# Tuning the mean nearest-neighbour distance of Zr2Ti3N5 (R-3m) by biaxial strain in the (0001) plane

The question is which biaxial strain in the (0001) plane brings the mean nearest-neighbour distance of Zr2Ti3N5 (R-3m) to 2.159 Å, within 0.003 Å. Each run uses MACE-MPA-0 in MACE. Available settings for runs: -3, -1.5, 0, +1.5 and +3 %, and none in between.

The search starts at 0 % and gets 2.173 Å. So far the result is too high, and stretching a crystal usually moves its atoms apart. The search therefore moves to -3 %: 2.146 Å. A linear estimate from the last two runs puts the target near -1.6 %. The closest setting, -1.5 %, yields 2.159 Å. This is within tolerance of the target, 2.159 Å, and the search ends after three runs.